**A search of films that contain calcium for a chosen surface energy**

The aim is to identify, among 11 films that contain calcium, a crystal with a surface energy of 0.80 J/m² within 0.04 J/m², calculating the surface energy of one candidate after another with MACE-MPA-0 in MACE 0.3.16.

Earlier calculations give the mean nearest-neighbour distance of each candidate, as listed in the table below.

| candidate | crystal structure | film | mean nearest-neighbour distance (Å) |
|---|---|---|---|
| CaMg(100) | Cmmm | 5.9 Å | 3.296 |
| CaSiGe(11-20) | R3m | 5.9 Å | 2.595 |
| CaAg4Bi2(10-10) | R-3m | 5.6 Å | 2.920 |
| CaO2(010) | C2/c | 7.1 Å | 1.771 |
| CaBr2(001) | rutile | 4.4 Å | 2.824 |
| CaAg(001) | Cmcm | 11.7 Å | 3.029 |
| CaAlCuSb2(11-20) | P3m1 | 4.4 Å | 2.687 |
| Ca2N(11-20) | R-3m | 9.0 Å | 2.273 |
| CaMgS2(10-10) | R-3m | 6.7 Å | 2.506 |
| CaLi2(100) | I4/mmm | 9.5 Å | 3.129 |
| CaSb2O6(11-20) | P-31m | 7.9 Å | 2.018 |

The choice is guided by earlier results for films that contain calcium, in which the surface energy mostly falls as the mean nearest-neighbour distance rises. First to be calculated is CaBr2(001), which comes out at 0.19 J/m². The value is too low, which points to a smaller mean nearest-neighbour distance. The next choice, CaSb2O6(11-20) at 2.018 Å, yields 1.28 J/m². By a linear estimate from the last two results, the target corresponds to a mean nearest-neighbour distance near 2.373 Å. The closest remaining candidate is Ca2N(11-20) (2.273 Å), which yields 0.82 J/m². The value is close enough to the target of 0.80 J/m², so the search ends with this crystal.